**Searching among films that contain aluminium for a wanted surface energy**

Which of 13 films that contain aluminium has a surface energy of 0.933 J/m², within 0.050 J/m²? We calculate the surface energy one candidate at a time with PET-MAD-S 1.6+D3(BJ) in UPET 0.3.1.

From earlier calculations, the mean nearest-neighbour distance of each candidate is already known:

| candidate | crystal structure | film | mean nearest-neighbour distance (Å) |
|---|---|---|---|
| Al4GeO8(001) | C2/m | 15.1 Å | 1.780 |
| AlGa4As5(11-20) | R3m | 4.0 Å | 2.402 |
| AlInO3(10-10) | P6_3/mmc | 8.5 Å | 1.900 |
| Al2CS(11-20) | P3m1 | 8.6 Å | 1.995 |
| AlGa2As3(010) | Cmc2_1 | 3.5 Å | 2.399 |
| Al2InBP4(11-20) | P3m1 | 5.6 Å | 2.205 |
| AlIn2Sb2As(11-20) | P3m1 | 4.5 Å | 2.611 |
| Al2PN(11-20) | P3m1 | 6.9 Å | 1.952 |
| ScAlN2(110) | P4/mmm | 8.6 Å | 2.062 |
| Al4SbAs3(11-20) | R3m | 4.1 Å | 2.422 |
| AlGaO3(100) | C2/m | 5.9 Å | 1.832 |
| AlGa3As3P(11-20) | R3m | 7.9 Å | 2.391 |
| VAlC2(11-20) | R3m | 9.8 Å | 1.864 |

Earlier results for films that contain aluminium point to a trend. A larger mean nearest-neighbour distance mostly comes with a lower surface energy, so we pick candidates accordingly.

We start with Al2PN(11-20). Its surface energy comes out as 0.671 J/m².

Because the result is too low, AlGaO3(100) is calculated next. Its mean nearest-neighbour distance of 1.832 Å is smaller, and it yields 0.959 J/m².

This is the crystal we were looking for, so the search ends here.